Here is how I looked for the pressure that brings the elastic constant C11 of Ge (diamond) to 137.1 GPa, within 2.0 GPa. All runs used PBEsol in VASP 6.6.1. Keep in mind that the calculations can only be done at 0, 1.5, 3, 4.5 and 6 GPa.

Starting at 6 GPa, the calculation gave 145.1 GPa.
After the first result came back too high at an end of the range, the search could only go one way. 4.5 GPa was next in line and returned 138.1 GPa.
Since that falls inside the tolerance, no further runs were needed. In total it took two runs.